# RuO2 (P4_2/mnm): adjusting thickness of a film with (100) faces to obtain a required mean nearest-neighbour distance

This brief records a search for the thickness of a film with (100) faces that brings the mean nearest-neighbour distance of RuO2 (P4_2/mnm) to 1.888 Å, to within 0.001 Å, using PBEsol as implemented in VASP. Calculations are available only at the following settings: 4.5, 6.7, 8.9 and 11.2 Å.

The search begins at 6.7 Å, which gives 1.907 Å. This is too high. As a single run does not show which direction to take, a second run is made at 4.5 Å. It gives 1.888 Å. With this result inside the tolerance, the search stops.